Calculations with HSE06@PBE in GPAW were used to find the biaxial strain in the (001) plane at which Ge2PNO (Cc) attains a band gap of 3.05 eV, within 0.02 eV. The crystal structures had previously been relaxed with PBEsol. Calculations can be performed only at the following settings: 0, +1.2, +2.4 and +3.6 %.

The calculation at 0 %, the first of the series, gave 3.32 eV.

With the first run placed at the end of the range and its value found to be too high, the settings on one side were excluded. The calculation at +2.4 % followed and gave 3.13 eV.

A straight line through the last two runs reaches the target at about +3.4 %. The nearest available setting, +3.6 %, gave 3.01 eV.

Between +2.4 % and +3.6 %, two neighbouring settings, the target of 3.05 eV is passed, but neither result lies within the tolerance. The nearer one belongs to +3.6 % and amounts to 3.01 eV. On a straight line between the two, the target would be reached at about +3.2 %.